This report tracks a search for the pressure that brings the volume per atom of GaInSeS (P-6m2) to 25.2 Å³ within 0.2 Å³, using PBE+D3(BJ) in GPAW 26.7.0. At present, runs can be done only at 0, 2, 4 and 6 GPa.

The first result, at 6 GPa, is 22.3 Å³.

It is known that pressure lowers the volume per atom. With the value too low, the next setting is 2 GPa, and it gives 24.0 Å³.

A straight line through the last two runs reaches the target at about -0.8 GPa. The nearest available setting, 0 GPa, gives 25.3 Å³.

This is within tolerance of the target, so the search ends.

All runs described above, in the order made:

\begin{tabular}{lr}
\hline
pressure (GPa) & volume per atom (Å³) \\
\hline
6 & 22.3 \\
2 & 24.0 \\
0 & 25.3 \\
\hline
\end{tabular}